This search targets a strain normal to the plane of -1.79 % (within 0.40 %) for CaPd4O8 (R-3m) by varying the biaxial strain in the (0001) plane. All runs use r2SCAN in VASP. Calculations were feasible at -3, -1.5, +1.5 and +3 % and at no other setting.

At +3 %, the first calculation yields -3.73 %.

At this point my result was too low. It is known that a crystal that is stretched in a plane usually gets thinner across it, so the next setting I chose was +1.5 %, and it yielded -1.76 %.

The result agrees with -1.79 % within the tolerance, which concluded the search. In total I made two runs.

An interpolation between the runs places exactly -1.79 % near +1.52 %.